### Finding a crystal with a given volume per atom among crystals of space group I-43d

Here the task was to find, among 8 crystals of space group I-43d, a crystal with a volume per atom of 18.58 Å³ (tolerance 0.80 Å³). We worked through them one by one with PBE calculations in GPAW 26.7.0.

For every candidate the mean atomic mass was on hand from the start, listed in the table below.

\begin{tabular}{lr}
\hline
candidate & mean atomic mass (u) \\
\hline
Sn3N4 & 58.88 \\
Sr4P3 & 63.34 \\
Si3N4 & 20.04 \\
Ge3N4 & 39.13 \\
Sr4As3 & 82.18 \\
Si3P4 & 29.74 \\
Sr4Bi3 & 139.63 \\
La4Rh3 & 123.48 \\
\hline
\end{tabular}

For crystals of space group I-43d, earlier results suggested that when the mean atomic mass was higher, the volume per atom was mostly larger too. That steered the choice.

Our first calculation was for La4Rh3 and gave a volume per atom of 26.31 Å³. With the result above the target, we chose Sr4As3, which had a lower mean atomic mass at 82.18 u, and got 30.80 Å³. Sr4As3 broke the rule of thumb and moved away from the target, so more than mean atomic mass was at play. The search went on. To bring the value down, the next pick had a lower mean atomic mass. It was Si3P4, whose mean atomic mass was 29.74 u, and the result was 18.92 Å³. That matched the target of 18.58 Å³, and the search ended after three runs.